**Target mean nearest-neighbour distance across crystals that contain iodine**

Which of 11 crystals that contain iodine has a mean nearest-neighbour distance of 3.09 Å, within 0.04 Å? The mean nearest-neighbour distance is calculated with PET-OMat-S in UPET, one candidate at a time. The candidates and their known mean atomic masses:

| candidate | mean atomic mass (u) |
|---|---|
| Cs2GaAuI6 (P4/mmm) | 129 |
| Cs2MnCuI6 (P-3m1) | 115 |
| RbPbI2Br (P4/mmm) | 125 |
| Cs2ScAuI6 (P4/mmm) | 127 |
| Li2IBr (R3m) | 55 |
| CsPbI3 (Pnma) | 144 |
| Cs2TlAuI6 (P4/mmm) | 143 |
| MnHgPI (P3m1) | 103 |
| NiAgPI (R3m) | 81 |
| K2Cd2I3Cl3 (P-4m2) | 79 |
| Cu2ICl (P-4m2) | 72 |

In earlier results for crystals that contain iodine, those with a higher mean atomic mass mostly have a larger mean nearest-neighbour distance. The choice of candidate follows this trend. The search starts with NiAgPI, which gives 2.45 Å. The value falls short of the target, which points to a higher mean atomic mass. Cs2TlAuI6, with 143 u, gives 3.18 Å. Drawing a straight line through the two latest points gives a mean atomic mass near 135 u, so Cs2GaAuI6 (129 u) is next. It gives 3.14 Å. The last two results, joined by a straight line, place the target at a mean atomic mass of about 111 u. Cs2MnCuI6, at 115 u, is nearest and gives 3.11 Å. That matches the target of 3.09 Å, so this is the crystal sought. The search ends after four runs.